This entry records a search for the share of Ge replaced by Zr at which Si3Ge3N8 (R-3m) attains a lattice parameter a of 6.040 Å to within 0.020 Å, using MACE-MPA-0 in MACE. Calculations for this entry are available only at 0, 33.3, 66.7 and 100 %.

A first calculation at 66.7 % returns 5.936 Å.

This is too low, and since a single run does not show which way to go, a second one is made at 33.3 %, giving 5.822 Å.

A straight line through the last two runs reaches the target at about 97 %. The nearest available setting is 100 %, which gives 6.047 Å.

The value is close enough to the target of 6.040 Å, which ends the search after three runs.